The task was to determine the shear strain between [110] and [001] that brings the Drude plasma energy of ZrN (rock salt) to 8.690 eV within 0.005 eV. I used PBE in VASP for this. Only the settings 0, +0.75, +1.5 and +2.25 % can be run, and no values in between.

The first run, at 0 %, gave 8.720 eV.

With the extreme setting of the first run giving too high a result, every remaining candidate lay on a single side of it. Of these, +0.75 % was tried next, and the calculation returned 8.688 eV.

As this is within the tolerance, no further runs were needed. The search took two runs in total.